I wanted to find the share of Ag replaced by Au at which YMgAg (P-62m) had a lattice parameter c of 4.4835 Å, to within 0.0200 Å, and ran r2SCAN calculations in VASP to find it. I was limited to runs at 0, 33.3, 66.7 and 100 %, so no intermediate settings were tried.

At 33.3 %, the first result was 4.5590 Å. The value was above the target, but a single run gave no direction, so I tried 0 % as well. That gave 4.8197 Å. The result moved the wrong way, so the next setting was 66.7 %, on the opposite side. It gave 4.4708 Å. The result was within the tolerance, which ended the search after three runs.